We seek the biaxial strain in the (001) plane that brings the minimum direct gap of Zr3HfO8 (P-4m2) to 4.35 eV. The tolerance is 0.02 eV. Calculations use PBE in VASP 6.6.1. Calculations are available only at -4.5, -3, -1.5 and 0 %.

The search begins at -4.5 %, with a result of 4.46 eV. The search began at an end of the available settings. That result exceeds the target. The next candidate is -1.5 %, on the only side left. It yields 4.23 eV.

A linear estimate from the last two runs gives about -3.1 %. We run at -3 %, the closest setting, and obtain 4.34 eV. With 4.34 eV at -3 %, the target of 4.35 eV is met after three runs.

All runs described above are listed below in order.

| strain (%) | minimum direct gap (eV) |
|---|---|
| -4.5 | 4.46 |
| -1.5 | 4.23 |
| -3 | 4.34 |